Search across 9 crystals that contain magnesium. Target formation energy: -1.18 eV/atom ± 0.05 eV/atom. Each candidate is run with PBEsol in VASP 6.6.1.

For each candidate, mean nearest-neighbour distance is already known from earlier calculations:

\begin{tabular}{lr}
\hline
candidate & mean nearest-neighbour distance (Å) \\
\hline
Mg6Te3Se2S (Pm) & 2.586 \\
MgZnIn4O8 (F-43m) & 2.070 \\
MgPbS2 (Pmmn) & 2.657 \\
LaMg2Ge2 (P-3m1) & 2.798 \\
MgCdCu4Si2Se8 (Pm) & 2.361 \\
LuMgScGe2 (Cmmm) & 2.670 \\
NaMgBi (P4/nmm) & 3.053 \\
MgCd7O8 (Pm) & 2.137 \\
MgZn4CdO6 (P3) & 1.983 \\
\hline
\end{tabular}

Earlier results on crystals that contain magnesium show a trend: where mean nearest-neighbour distance is larger, formation energy is mostly higher. Candidates are chosen with this in mind. Starting point MgZn4CdO6, result -1.61 eV/atom. Result too low. Next candidate MgCdCu4Si2Se8, mean nearest-neighbour distance 2.361 Å, larger than before. Result -0.44 eV/atom. Line through the last two results: mean nearest-neighbour distance ≈ 2.122 Å. Nearest candidate left is MgCd7O8 at 2.137 Å. It gives -1.21 eV/atom. Match found after three runs: this is the crystal that was sought.